I looked for the thickness of a film with (100) faces at which RbGeCl3 (P2_1/m) has a band gap of 3.866 eV, within 0.010 eV. The runs used PBEsol in Quantum ESPRESSO. The calculations can only be done at 5.5, 10.9, 16.4 and 21.9 Å, so those are the values to pick from.

At 10.9 Å, the result was 3.716 eV.

That was below the target, and one run can't show the direction. A second run at 16.4 Å gave 3.672 eV.

That went the wrong way. So I tried 5.5 Å, on the other side. It gave 3.868 eV.

This lies within the tolerance of the target. The search took three runs.